Screening crystals that contain rhodium for a target Young's modulus

Aim: find which of 11 crystals that contain rhodium has a Young's modulus of 148.6 GPa, within 6.0 GPa. The Young's modulus is calculated with MACE-MPA-0 in MACE, one candidate at a time.

The volume per atom of every candidate is known from earlier calculations:

| candidate | volume per atom (Å³) |
|---|---|
| Co3Rh (Cu3Au type) | 11.983 |
| BaSrRhO4 (I4mm) | 15.122 |
| Co2Ni2Rh (Immm) | 11.793 |
| NbRh6Ge6 (P6/mmm) | 15.605 |
| LaInRh2Sn (I4mm) | 22.921 |
| Cu6PdRhN2 (P4/mmm) | 11.586 |
| PtRh2 (R32) | 14.637 |
| NiRh2Ru (P3m1) | 13.317 |
| MnRh (CsCl type) | 14.152 |
| AlCuRh2 (Pmm2) | 13.588 |
| Sr4NbRhO8 (C2/m) | 14.740 |

Earlier results for crystals that contain rhodium show a trend. Those with a larger volume per atom mostly have a lower Young's modulus. This guides the choice of candidates.

The first candidate, NiRh2Ru, gives 312.7 GPa.

The last result is too high, so the search moves to a larger volume per atom. LaInRh2Sn (22.921 Å³) gives 36.3 GPa.

This is too low. The next choice is BaSrRhO4, whose volume per atom is smaller, at 15.122 Å³. It gives 118.2 GPa.

Too low. So the next candidate has a smaller volume per atom. This is MnRh, at 14.152 Å³. Result: 205.3 GPa.

A linear estimate places the target near a volume per atom of 14.783 Å³. The next candidate is Sr4NbRhO8 (14.740 Å³), the closest of those remaining, with a result of 152.3 GPa.

It matches 148.6 GPa within the tolerance. The search ends with this crystal.